# Tuning the transverse strain of LiHO (P4/nmm) through the strain along [100] under uniaxial stress

At which strain along [100] under uniaxial stress does the transverse strain of LiHO (P4/nmm) reach 0.426 %, within 0.050 %? We answer this with PBE+D3(BJ) calculations in VASP. We can run calculations at -1.5, -0.75, +0.75 and +1.5 %, and at no other settings.

The first run, at +1.5 %, gives -0.462 %. It is well established that a crystal that is stretched in one direction usually shrinks across it. With the current value too low, the sensible next choice is -0.75 %, and it yields 0.222 %. From a linear estimate based on the last two runs, the target lies at about -1.42 %. Running at -1.5 %, the nearest available setting, yields 0.444 %. That is within the tolerance, so the search stops here.